The question here is which pressure brings the density of RuS2 (Pa-3) to 6.248 g/cm³, within 0.010 g/cm³. I ran r2SCAN in VASP 6.6.1 to find it. The available runs cover 0, 3, 6 and 9 GPa and nothing in between.

The first run, at 6 GPa, gives 6.339 g/cm³. With the value too high, I used what is known from physics: pressure raises the density. That pointed me to 0 GPa, and the run gave 6.148 g/cm³.

From a straight line through the last two runs I expect the target near 3.1 GPa, so I go to 3 GPa, the closest available. The result is 6.246 g/cm³. That is within the tolerance, so I ended the search here after three runs.